Among 14 crystals with the Heusler structure that contain gold, we look for a maximum zone-centre phonon frequency without LO shift of 136 cm⁻¹, within 5 cm⁻¹. Calculations with PBEsol in VASP test the candidates one after another. Known beforehand is the mean atomic mass of each candidate:

```
candidate	mean atomic mass (u)
Mg2AuAs	80
AlCu2Au	88
Sr2AuP	101
Mg2AgAu	88
Ca2AuP	77
ZrInAu2	150
MnAlAu2	119
HfAlAu2	150
HfAu2Sn	173
Ag2AuSn	133
Ba2AuP	126
Ba2AuAs	137
ScAlAu2	116
Zn2CuAu	98
```

A rule from earlier results applies to crystals with the Heusler structure that contain gold. Those with a higher mean atomic mass mostly have a lower maximum zone-centre phonon frequency without LO shift. So the mean atomic mass guides the choice.

The search begins with AlCu2Au. It gives 241 cm⁻¹. The value is above the target. Next is ZrInAu2, with a higher mean atomic mass of 150 u. It gives 136 cm⁻¹. Close enough. This is the crystal with a result near 136 cm⁻¹, and no more candidates are needed.